The aim is an effective electron mass of 0.950 mₑ (tolerance 0.020 mₑ) for PtO2 (CdI2 type), to be reached by adjusting the number of layers. All runs are carried out with GPAW 26.7.0 at the r2SCAN+D3(BJ) level. Runs are limited to the following settings: 1, 2, 3 and 4 layers.

The first run, at 2 layers, gives 1.074 mₑ. Too high a value is obtained, and with one run alone the direction cannot be judged. A second run at 4 layers gives 0.907 mₑ. The results at 2 layers and 4 layers bracket the target. The next run, at 3 layers, yields 0.962 mₑ. Agreement with the target within the tolerance is reached, and the search is closed, three runs having been made.

All runs are summarised in the following table, in chronological order.

| layers | electron mass (mₑ) |
|---|---|
| 2 | 1.074 |
| 4 | 0.907 |
| 3 | 0.962 |